The question is at which strain along [001] under uniaxial stress the band gap of Pb2TeSe (P4mm) reaches 0.744 eV, within 0.010 eV. Calculations with HSE06@PBE in GPAW provide the answer. The underlying structures are those obtained from an earlier relaxation with r2SCAN. Only the settings -1, -0.5, 0, +0.5 and +1 % can be examined, as the runs are restricted to these values.

The search begins at +1 %, where the value is 0.807 eV.

With the first run placed at one end of the range of settings and its result too high, the remaining candidates all lay on one side, and the following run, at +0.5 %, gave 0.749 eV.

This is close enough to the target of 0.744 eV, and the search ended after two runs.